Which of 9 crystals that contain tantalum has an effective electron mass of 0.33 mₑ, within 0.05 mₑ? We calculate the effective electron mass one candidate at a time with r2SCAN in VASP. The table below gives the band gap of each candidate, taken from earlier calculations.

```
candidate,band gap (eV)
TaInO4 (Cmmm),2.989
Y2TaNbO8 (Immm),2.768
TaTlO3 (Fd-3m),0.580
LuMg2TaO6 (P4/mmm),0.477
LuYTa2O8 (P2),4.543
TaBi2PO8 (P2/c),4.334
LuTaO4 (Immm),3.493
LiTaO3 (C2/m),4.681
TaFeO4 (Cmcm),0.933
```

The choice of candidates was guided by earlier results for crystals that contain tantalum, in which a larger band gap mostly came with a larger effective electron mass.

Starting with LuMg2TaO6, the calculated effective electron mass is 0.27 mₑ. The value falls short of the target, so the next candidate has a larger band gap. This is TaTlO3, with 0.580 eV, and it gives 0.32 mₑ. The search ends with TaTlO3, whose result of 0.32 mₑ meets the target of 0.33 mₑ, after two runs.